To find the thickness of a film with (111) faces that gives K2Se (antifluorite) a band gap of 2.712 eV within 0.010 eV, I ran HSE06@PBE calculations in GPAW 26.7.0. Before these calculations, the structures were relaxed with LDA, a different method. The setup allows runs at 4.3, 8.6, 12.9 and 17.2 Å and at no other settings.

The first setting is 8.6 Å. The result is 2.900 eV. That is too high, and one run does not show which way to go, so the second run is at 4.3 Å. It gives 2.716 eV. This meets the target of 2.712 eV within the tolerance, and the search stops after two runs.